Searching among crystals of two elements for a chosen effective hole mass

Task: among 11 crystals of two elements, locate one whose effective hole mass lies within 0.060 mₑ of 0.448 mₑ. Each candidate gets its own LDA calculation in GPAW. Before these calculations, another method, r2SCAN+D3(BJ), relaxes the crystal structures. Earlier calculations give the band gap for each candidate, listed in the table below.

```
candidate         band gap (eV)
HgSe (Pnma)               0.742
BrF3 (Cmc2_1)             2.043
HgI (I4/mmm)              1.318
Bi2S3 (Pnnm)              0.449
SiP2 (Pbam)               1.079
YCl3 (C2/m)               4.232
BiCl (C2/m)               0.323
SO2 (Aea2)                2.384
TeBr (C2/m)               0.469
ZrI4 (P2/c)               1.680
MgI2 (CdI2 type)          3.448
```

Within crystals of two elements, earlier results show that a larger band gap mostly means a larger effective hole mass. The search relies on this rule for these crystals only.

1. We begin the search at BiCl, which yields 0.262 mₑ.
2. That is too low, so we move to a crystal with a larger band gap: HgSe, at 0.742 eV. It gives 0.604 mₑ.
3. From the last two results, a straight line places the target at a band gap of about 0.551 eV. TeBr, with 0.469 eV, lies closest and yields 1.579 mₑ.
4. The value for TeBr drifts away from the target. The band gap guides the search only in part, and we proceed. We need a lower value and turn to Bi2S3, with a smaller band gap of 0.449 eV. It returns 0.422 mₑ.

That settles it. This crystal is the one sought, found after four runs.